## Locating a target minimum direct gap among crystals that contain molybdenum

Which of 13 crystals that contain molybdenum has a minimum direct gap of 1.11 eV, within 0.03 eV, is determined with rev-vdW-DF2 in CP2K, the minimum direct gap being calculated for one candidate at a time. The candidates are listed below together with their volume per atom, taken from earlier calculations.

```
candidate	structure	volume per atom (Å³)
Mo2SeS3	Pmc2_1	18.885
WMo3S8	P-6m2	18.117
W3MoSe8	Pmm2	21.014
WMo3Te8	Pmm2	26.439
WMoS4	Pm	18.166
W2Mo2SeS7	Pm	18.483
WMoTeSe3	P3m1	22.351
WMoSe2S2	P3m1	19.307
W2Mo2Te7Se	Pm	26.092
Mo2SeS3	Pmn2_1	18.869
WMoS4	Pmma	17.908
W2MoSe3S3	Cm	19.634
W3MoS8	P-6m2	17.927
```

For crystals that contain molybdenum, a larger volume per atom has mostly been found together with a smaller minimum direct gap. The next candidate is chosen on this basis. WMoS4 (Pm) is calculated first and yields 1.61 eV. The result exceeds the target, and a candidate with a larger volume per atom is therefore chosen, namely WMoTeSe3 (22.351 Å³). It yields 0.73 eV. A volume per atom of about 20.544 Å³ is estimated for the target by a straight line through the last two points. W3MoSe8, with 21.014 Å³, comes nearest and yields 1.12 eV. The crystal sought is thus found after three runs.